A search was made for the biaxial strain in the (0001) plane that brought the effective hole mass of Ga2In2Se3S (P3m1) to 0.38 mₑ, within 0.01 mₑ, using calculations with PBE+D3(BJ) in GPAW. The calculations were restricted to -2.4, -1.2, 0 and +1.2 %, and no other settings were available.

At 0 %, the initial calculation yielded 0.35 mₑ. The value was below the target. To establish the direction of change, a second run was made at −1.2 %, and it gave 0.38 mₑ. This value satisfied the tolerance set for the target, and the search finished after two runs in total.